Search over thickness of a film with (010) faces for the target mean nearest-neighbour distance of BaGa2As2 (P2_1/c)

This search looks for the thickness of a film with (010) faces at which the mean nearest-neighbour distance of BaGa2As2 (P2_1/c) comes to 2.614 Å, within 0.003 Å, using PBEsol in GPAW 26.7.0. For this question, the workflow performs runs at 4.9, 9.9, 14.8 and 19.7 Å and at no intermediate setting.

The search begins at 9.9 Å, with a result of 2.574 Å.

Too low, and with only one run the right direction is unclear, so we probe 19.7 Å, which returns 2.615 Å. With the result inside the tolerance around the target of 2.614 Å, the search finishes after two runs.